The task is to find the biaxial strain in the (001) plane at which Zn3P2 (P4_2/nmc) has a minimum direct gap of 0.661 eV, to within 0.008 eV. The calculations use rSCAN in Quantum ESPRESSO. The structures used here had already been relaxed with another method, PBEsol. The available settings are -1, 0, +1 and +2 %, and no others can be used for a run.

At 0 %, the starting point, the result is 0.640 eV. We are below the target and need a second point to find the direction. At +2 % the result is 0.444 eV. The last step went the wrong way, so we turn to -1 %, on the other side. This gives 0.659 eV. This is close enough to 0.661 eV, so the search is complete after three runs.